Which of 8 crystals that contain molybdenum has a formation energy of 0.241 eV/atom, within 0.020 eV/atom? To find out, the formation energy is calculated with PBE in VASP 6.6.1, one candidate at a time.

From earlier calculations, the volume per atom of each candidate is already known:

```
candidate   structure  volume per atom (Å³)
Al2Mo          I4/mmm                  15.4
Ir2MoB4          Immm                   9.7
Al2Mo          P4/mmm                  19.2
WMo3N4          P-3m1                  10.1
Au6Pt6WMo3       I4mm                  16.7
BaMoO4         I4_1/a                  17.5
Nd9FeMo4     P6_3/mmc                  26.2
NbMo3N4         Pm-3m                  10.3
```

Among crystals that contain molybdenum, a larger volume per atom has mostly gone with a higher formation energy in earlier results, and the search uses this to pick candidates.

1. First up is Ir2MoB4, which gives -0.195 eV/atom.
2. Since the result is too low, the search turns to NbMo3N4, whose volume per atom is larger at 10.3 Å³. Its result is -0.297 eV/atom.
3. The result for NbMo3N4 moved away from the target, against the rule of thumb, so volume per atom is not all that counts. The search continues. Since the result is too low, the search turns to Au6Pt6WMo3, whose volume per atom is larger at 16.7 Å³. Its result is 0.234 eV/atom.

That is close enough to the target to end the search, after three runs, with this crystal.